## Crystals of space group P-43m: looking for a given elastic constant C12

The task is to find which of 10 crystals of space group P-43m has an elastic constant C12 of 110.01 GPa, within 4.00 GPa. We calculate the elastic constant C12 for one candidate at a time with MACE-MPA-0+D3(BJ) in MACE 0.3.16.

Here are the formation energies of the candidates, all from earlier calculations.

| candidate | formation energy (eV/atom) |
|---|---|
| NaSrIn3P4 | -0.2662 |
| Zn3CdS4 | -0.8096 |
| Zn3CdSe4 | -0.6509 |
| Al4AsP3 | -0.5425 |
| Hf3SiO8 | -3.5770 |
| Zn3CdTe4 | -0.3667 |
| Hf3TiO8 | -3.6335 |
| NaCaIn3P4 | -0.2870 |
| Li3SbO4 | -1.5786 |
| Zn3CdO4 | -1.4461 |

For crystals of space group P-43m, earlier results suggest that the formation energy and the elastic constant C12 move in opposite directions: a higher formation energy mostly means a lower elastic constant C12. The choice of candidate follows this rule.

First we calculate Al4AsP3 and get 83.74 GPa. To bring the result up, we choose Zn3CdO4, whose formation energy of -1.4461 eV/atom is lower. Its result is 112.36 GPa. We found it: Zn3CdO4 comes out at 112.36 GPa, within tolerance, after two runs.